Minimum direct gap of films with (001) faces that contain sulfur: search for a target value

This search looked among 9 films with (001) faces that contain sulfur for one with a minimum direct gap of 0.517 eV, within 0.070 eV, calculating one candidate after another with PBE in CP2K 2026.2.

The candidates, with their mean nearest-neighbour distance from earlier calculations, were as follows.

```json
[
  {"candidate": "Si5S2O8(001)", "crystal structure": "–", "film": "9 Å, S at the surface", "mean nearest-neighbour distance (Å)": 1.67},
  {"candidate": "Co2SbAsS2(001)", "crystal structure": "P2_1", "film": "17.2 Å", "mean nearest-neighbour distance (Å)": 2.31},
  {"candidate": "Ti3S2O4(001)", "crystal structure": "–", "film": "7 Å, S at the surface", "mean nearest-neighbour distance (Å)": 2.02},
  {"candidate": "PbS(001)", "crystal structure": "–", "film": "15 Å, Pb at the surface", "mean nearest-neighbour distance (Å)": 2.88},
  {"candidate": "Hf3S2O4(001)", "crystal structure": "–", "film": "8 Å, S at the surface", "mean nearest-neighbour distance (Å)": 2.12},
  {"candidate": "Ca3Mo3S4O8(001)", "crystal structure": "–", "film": "8 Å, S at the surface", "mean nearest-neighbour distance (Å)": 1.98},
  {"candidate": "PtSnS(001)", "crystal structure": "P2_13", "film": "6.1 Å", "mean nearest-neighbour distance (Å)": 2.42},
  {"candidate": "Sn2Pb3S5(001)", "crystal structure": "–", "film": "15 Å, Sn at the surface", "mean nearest-neighbour distance (Å)": 2.82},
  {"candidate": "Pb3Se2S(001)", "crystal structure": "Immm", "film": "13.0 Å", "mean nearest-neighbour distance (Å)": 2.87}
]
```

Among films with (001) faces that contain sulfur, earlier results had shown that the minimum direct gap was mostly smaller where the mean nearest-neighbour distance was larger. The candidates were picked with this in mind. The first candidate was Ti3S2O4(001), with a minimum direct gap of 1.056 eV. This was too high, so a crystal with a larger mean nearest-neighbour distance came next: Hf3S2O4(001), whose mean nearest-neighbour distance was 2.12 Å. It gave 2.191 eV. Against the rule of thumb, Hf3S2O4(001) took the result further from the target. The mean nearest-neighbour distance was clearly not the only factor, and the search continued. Since the value exceeded the target, PbS(001), with its larger mean nearest-neighbour distance of 2.88 Å, was taken next, giving 0.585 eV. This crystal met the target within the tolerance, so the search ended here.